Matching a set formation energy across crystals that contain aluminium

The search covers 12 crystals that contain aluminium. Its aim is a formation energy of -1.9531 eV/atom, within 0.0800 eV/atom. Each step is one calculation with SevenNet-l3i5 in SevenNet 0.13.0.

The following table shows the mean nearest-neighbour distance for each candidate. The values come from earlier calculations.

| candidate | mean nearest-neighbour distance (Å) |
|---|---|
| NaNbAl2O6 (P4mm) | 1.93 |
| YAlGe (I4_1md) | 2.67 |
| ScHf4AlN2 (P-6m2) | 2.45 |
| MnAlFe2 (Heusler) | 2.46 |
| AlAgSb4O12 (P2/m) | 2.02 |
| Al3NiRh (P3m1) | 2.50 |
| Al2Co2Cu (I4/mmm) | 2.48 |
| Al4AgAu3O8 (Imm2) | 1.98 |
| AlB2Sb2As (P3m1) | 2.25 |
| Y2AlRe2Sb (Amm2) | 2.76 |
| SrAlGaGe2O8 (P3) | 1.82 |
| GaAlSb2 (R3m) | 2.68 |

For crystals that contain aluminium, the mean nearest-neighbour distance and the formation energy tend to rise together. A larger mean nearest-neighbour distance usually means a higher formation energy. The search uses this pattern.

Candidate one is Y2AlRe2Sb. The calculated value is -0.3219 eV/atom.

The target is lower. Hence AlB2Sb2As is tried, whose mean nearest-neighbour distance is smaller at 2.25 Å. Its value is 0.1310 eV/atom.

The calculation for AlB2Sb2As did not bring the target closer. Clearly the mean nearest-neighbour distance does not decide alone. The search continues. Since the value lies above the target, we choose SrAlGaGe2O8 for its smaller mean nearest-neighbour distance, 1.82 Å. Its result is -2.2337 eV/atom.

If the last two results are joined by a straight line, the target corresponds to a mean nearest-neighbour distance of roughly 1.87 Å. Among those not yet calculated, NaNbAl2O6 (1.93 Å) is nearest, and the result is -2.2951 eV/atom.

The result for NaNbAl2O6 moved away from the target. This runs against the rule of thumb. So the mean nearest-neighbour distance is not all that counts. The search goes on. A result that is too low calls for a larger mean nearest-neighbour distance. The candidate AlAgSb4O12 has 2.02 Å. It yields -1.3698 eV/atom.

The linear estimate from the last two results is a mean nearest-neighbour distance of roughly 1.96 Å. Al4AgAu3O8, with 1.98 Å, is the closest of those left, and its result is -1.9154 eV/atom.

This crystal is the one that was looked for.